**Determination of the pressure at which Al3GaTe4 (I422) attains a target density**

Target: a density of 5.44 g/cm³ (tolerance 0.04 g/cm³) for Al3GaTe4 (I422), adjusted through the pressure. Method: PBEsol, VASP. Calculations are available only at 0, 1.5, 3 and 6 GPa.

The first run, at 0 GPa, gives 5.20 g/cm³.
The value obtained so far is too low, and pressure raises the density. The search therefore moved to 3 GPa, where the result is 5.63 g/cm³.
Drawing a straight line through the last two points places the target at about 1.7 GPa. The run at 1.5 GPa, the nearest available setting, gives 5.43 g/cm³.
The deviation from the target of 5.44 g/cm³ is within the tolerance, and the search ends after three runs.

The following table lists all runs in chronological order.

| pressure (GPa) | density (g/cm³) |
|---|---|
| 0 | 5.20 |
| 3 | 5.63 |
| 1.5 | 5.43 |